# A search among crystals that contain zirconium for a given static permittivity

Which of 12 crystals that contain zirconium has a static permittivity of 20.97, within 1.00? To find out, we calculate the static permittivity for one candidate after another with PBE+D3(BJ) in VASP.

Below is the minimum direct gap of every candidate as obtained in earlier calculations.

```json
[
  {"candidate": "ZrSnCl8", "structure": "P2", "minimum direct gap (eV)": 2.416},
  {"candidate": "ZrHf2S6", "structure": "P-3m1", "minimum direct gap (eV)": 1.460},
  {"candidate": "Zr2BrN2Cl", "structure": "Pmm2", "minimum direct gap (eV)": 1.826},
  {"candidate": "ZrPCl", "structure": "P3m1", "minimum direct gap (eV)": 1.907},
  {"candidate": "ZrHfCl8", "structure": "P2", "minimum direct gap (eV)": 3.606},
  {"candidate": "ZrBrN", "structure": "Pmmn", "minimum direct gap (eV)": 1.810},
  {"candidate": "ZrHfCl4F4", "structure": "P2", "minimum direct gap (eV)": 4.014},
  {"candidate": "ZrTiCl8", "structure": "P2", "minimum direct gap (eV)": 2.509},
  {"candidate": "ZrNCl", "structure": "R-3m", "minimum direct gap (eV)": 2.140},
  {"candidate": "ZrCl4", "structure": "P2/c", "minimum direct gap (eV)": 3.612},
  {"candidate": "ZrS2", "structure": "CdI2 type", "minimum direct gap (eV)": 1.417},
  {"candidate": "ZrNCl", "structure": "Pmmn", "minimum direct gap (eV)": 1.841}
]
```

For crystals that contain zirconium, earlier results suggest that the minimum direct gap and the static permittivity mostly move in opposite directions, so those with a larger minimum direct gap tend to have a lower static permittivity. This guides the choice.

The first candidate is ZrHfCl8, and its static permittivity comes out as 5.86.

Below target. The next choice is ZrSnCl8, with a smaller minimum direct gap of 2.416 eV. Its result is 6.89.

Because the result is too low, we choose ZrS2 next, whose minimum direct gap of 1.417 eV is smaller. Its value is 36.67.

A straight line through the last two results puts the target at a minimum direct gap of about 1.944 eV. Of the remaining candidates, ZrPCl comes nearest with 1.907 eV, and it gives 21.54.

Since the result agrees with the target value, 20.97, within the tolerance, this is the crystal we wanted.